The question was which biaxial strain in the (001) plane brings the band gap of HfO2 (I4_1/amd) to 4.516 eV, give or take 0.010 eV. I answered it with vdW-DF runs in SIESTA. Keep in mind that the settings are limited to -1, -0.5, 0, +0.5 and +1 %.

I began with a run at 0 %. It came out at 4.386 eV. That is too low. One run doesn't tell which way to go, so I ran a second one at +1 %. It gave 4.252 eV. Drawing a straight line through the last two points gives about −0.97 %. The closest I could run was −1 %, which gave 4.522 eV. This lies within the tolerance of the target. The search took three runs.